Finding the biaxial strain in the (001) plane at which MgZnO2 (P4/mmm) reaches a chosen volume per atom

The aim here is to find the biaxial strain in the (001) plane at which the volume per atom of MgZnO2 (P4/mmm) reaches 9.64 Å³, within 0.01 Å³. This is done with calculations using PBEsol in VASP. Only a fixed set of settings is available for the runs, namely -0.75, 0, +0.75 and +1.5 %.

Starting at −0.75 %, the calculated value is 9.48 Å³. Because stretching a crystal usually gives it more volume, and the value at this point is too low, it makes sense to move to 0 %. This run gave 9.56 Å³.

A straight line through the last two runs reaches the target at about +0.75 %. The nearest setting available is +0.75 %, which gives 9.64 Å³. With this value inside the tolerance, the search is finished.